The question was at which strain along [0001] under uniaxial stress the transverse strain of Al5C3N (P6_3/mmc) reaches −0.14 %, within 0.03 %. It was answered by calculations with PBEsol in VASP. Only -2, -1, +1 and +2 % are available as settings for these runs.

At −1 %, the first run gave 0.17 %.

Because the result so far was too high and a crystal that is stretched in one direction usually shrinks across it, +2 % was chosen next. It gave −0.32 %.

A linear estimate from the last two runs puts the target at about +0.9 %, so the nearest setting available, +1 %, was used next. It gave −0.16 %.

The tolerance is met by this value, so the search was concluded.

A complete list of the runs is given below, in chronological order.

```
strain (%)  transverse strain (%)
−1                           0.17
2                           −0.32
1                           −0.16
```